We screen 10 crystals of space group P3m1 for a shear modulus of 19 GPa, within 3 GPa, calculating one candidate after another with SevenNet-0+D3(BJ) in SevenNet 0.13.0.

Earlier calculations provide the formation energies below for the candidates.

<table>
<tr><th>candidate</th><th>formation energy (eV/atom)</th></tr>
<tr><td>YScInN3</td><td>−1.27</td></tr>
<tr><td>MgZnCd2O4</td><td>−1.53</td></tr>
<tr><td>YScGaN3</td><td>−1.33</td></tr>
<tr><td>CaInAs</td><td>−0.68</td></tr>
<tr><td>MgZnCd2S4</td><td>−0.91</td></tr>
<tr><td>Hg4TeSe3</td><td>−0.16</td></tr>
<tr><td>MgZnCd2Se4</td><td>−0.75</td></tr>
<tr><td>GaAlN2</td><td>−1.08</td></tr>
<tr><td>Al4TeSeS2</td><td>−0.64</td></tr>
<tr><td>Ga8Se7S</td><td>−0.59</td></tr>
</table>

For crystals of space group P3m1, earlier results show that a higher formation energy mostly goes with a lower shear modulus, and the choice of candidates follows this. We start with Hg4TeSe3, which gives 4 GPa. Since the value falls short of the target, Ga8Se7S follows, with a lower formation energy (−0.59 eV/atom) and a result of 15 GPa. A straight line through the last two points meets the target at a formation energy of about −0.75 eV/atom, so MgZnCd2Se4 (−0.75 eV/atom) is next. It gives 13 GPa. MgZnCd2Se4 takes the result further from the target, contrary to expectation from its formation energy. Other factors matter, and the search continues. Since the value falls short of the target, MgZnCd2S4 follows, with a lower formation energy (−0.91 eV/atom) and a result of 18 GPa. With the target of 19 GPa met within tolerance, this crystal ends the search. In total, four runs were made.